A crystal with the wanted surface energy among films with (10-10) faces

You want to know which of 11 films with (10-10) faces comes to a surface energy of 2.3 J/m², give or take 0.1 J/m². I work through them one at a time with EAM in LAMMPS. We already have the mean nearest-neighbour distance for every candidate from earlier calculations. They are:

| candidate | crystal structure | film | mean nearest-neighbour distance (Å) |
|---|---|---|---|
| Cu(10-10) | hcp | 8.7 Å | 2.52 |
| Re(10-10) | P6_3/mmc | 9.6 Å | 2.71 |
| Ag(10-10) | P6_3/mmc | 10.2 Å | 2.86 |
| Pd(10-10) | hcp | 9.6 Å | 2.69 |
| ZrAl2(10-10) | P6_3/mmc | 13.7 Å | 2.78 |
| NiPt(10-10) | R-3m | 5.4 Å | 2.51 |
| Mg5Pb(10-10) | P-62m | 4.8 Å | 3.19 |
| Fe2Ni(10-10) | P-3m1 | 10.5 Å | 2.38 |
| Fe3Co3NiPd2(10-10) | P31m | 15.4 Å | 2.50 |
| TaW6(10-10) | R-3 | 3.4 Å | 2.66 |
| AuPt(10-10) | R-3m | 5.8 Å | 2.72 |

Among films with (10-10) faces, a larger mean nearest-neighbour distance mostly goes with a lower surface energy, according to earlier results. That guides which candidate I try.

1. I start with TaW6(10-10), which gives 2.8 J/m².
2. Since the result lies above the target, I pick Ag(10-10), whose mean nearest-neighbour distance is larger at 2.86 Å. It gives 0.7 J/m².
3. A linear estimate places the target at a mean nearest-neighbour distance near 2.71 Å. Among the remaining crystals, Re(10-10) with 2.71 Å is closest. It gives 2.4 J/m².

This meets the target 2.3 J/m² within the tolerance, and the search ends with this crystal.